# Matching the ionisation energy of AlInAsP (P3m1) to a goal through the thickness of a film with (11-20) faces

The question here is at which thickness of a film with (11-20) faces the ionisation energy of AlInAsP (P3m1) reaches 5.66 eV, within 0.02 eV. We answer it with HSE06@PBE calculations in GPAW. The atomic positions and cell shapes were relaxed in advance, using PBE. The available settings are limited to 4.1, 6.2, 8.2 and 10.3 Å.

Our first try is at 6.2 Å, which gives 5.72 eV.

That is too high, and a single run doesn't tell us which way to go, so a second run is made at 4.1 Å. It gives 6.01 eV.

That moved away from the target. The next run is on the other side, at 8.2 Å, and gives 5.67 eV.

That is within the tolerance, so the search ends here.